Screening crystals of space group Cm that contain phosphorus by longitudinal speed of sound

The aim is to identify, among 12 crystals of space group Cm that contain phosphorus, a crystal with a longitudinal speed of sound of 5.67 km/s within 0.20 km/s, calculating the longitudinal speed of sound of one candidate after another with MACE-MPA-0 in MACE.

Already known for all of them, the mean atomic mass is shown in the following table.

```
candidate      mean atomic mass (u)
Al2Ga4SbPN4                      45
AlGa2Sb3As4P2                    74
Al6Ga2As7P                       54
In6Sb3As2P                      103
Al8In2As5P5                      49
B4SbAsP2                         38
Al2Ga2InP5                       46
Ga4SbAsP2                        67
Al5GaAs5P                        51
Cs4Si2As3P                       84
Al4SbAsP2                        46
B4PN3                            15
```

For crystals of space group Cm that contain phosphorus, earlier calculations indicate that where the mean atomic mass is higher, the longitudinal speed of sound is mostly lower. This trend steers the search.

The first candidate is Ga4SbAsP2, with a calculated longitudinal speed of sound of 4.74 km/s. To bring the result up, a crystal with a lower mean atomic mass is needed, and Al6Ga2As7P, with a mean atomic mass of 54 u, gives 5.79 km/s. The result lies within the allowed deviation from the target, and this crystal ends the search.